Using LDA in GPAW, I searched for the pressure at which the calculated volume per atom of RbPbI2Br (Pmmm) equals 31.862 Å³ to within 0.400 Å³. Calculations can be carried out only at the following settings: 0, 2, 4 and 8 GPa.

The first run, at 0 GPa, gave 40.601 Å³.

It is known that pressure lowers the volume per atom. As my value so far was too high, I moved to 4 GPa, where the calculation gave 34.989 Å³.

From a linear estimate through the last two points, the target should lie at roughly 6.2 GPa. I chose 8 GPa as the nearest available setting, which gave 31.977 Å³.

With this value inside the tolerance, I stopped the search after three runs in total.